Task: find the share of Si replaced by Ge that brings the lattice parameter a of Si3N4 (Fd-3m) to 8.214 Å. The result may deviate by 0.030 Å. We compute with PBE in Quantum ESPRESSO. Only the following settings can be computed: 0, 33.3, 50, 83.3 and 100 %.

At 33.3 %, the first run yields 7.954 Å.
The value is too low. With one run, the direction is unclear. We add a run at 0 %, with result 7.790 Å.
A straight line through the last two runs reaches the target at about 86 %. The nearest available setting is 83.3 %. It gives 8.225 Å.
This is close enough. The search is complete after three runs.